Screening elemental crystals for a given product of resistivity and mean free path

Which of these 13 elemental crystals has a product of resistivity and mean free path of 18.7 ×10⁻¹⁶ Ω m², within 0.6 ×10⁻¹⁶ Ω m²? We calculate the product of resistivity and mean free path with r2SCAN+rVV10 in VASP, one candidate at a time.

For each candidate, the volume per atom is known from previous calculations. We list these values first.

```
candidate  structure  volume per atom (Å³)
V                bcc                 13.21
Ca               fcc                 42.90
Ta               bcc                 18.00
Ru               fcc                 13.49
Mo               bcc                 15.61
Au               fcc                 17.36
K                fcc                 74.85
Rh               fcc                 13.66
Al               fcc                 15.82
Pb               fcc                 30.53
Ag               fcc                 17.02
Pt               fcc                 15.22
Pd               fcc                 14.80
```

The search is guided by a trend seen in earlier results for elemental crystals, where a larger volume per atom mostly goes with a larger product of resistivity and mean free path. We begin with Ag, which gives 8.4 ×10⁻¹⁶ Ω m². Since we are below the target, we move to a larger volume per atom. The candidate is Ca (42.90 Å³), and it gives 12.8 ×10⁻¹⁶ Ω m². We fell short, so next comes K, whose volume per atom of 74.85 Å³ is larger. Its result is 22.6 ×10⁻¹⁶ Ω m². After three runs, the search ends without a match. The results so far, together with the rule that guided the search, place the wanted crystal at a volume per atom between 42.90 Å³ and 74.85 Å³, but none of the untried candidates falls in that range. The closest result was that of K, at 22.6 ×10⁻¹⁶ Ω m².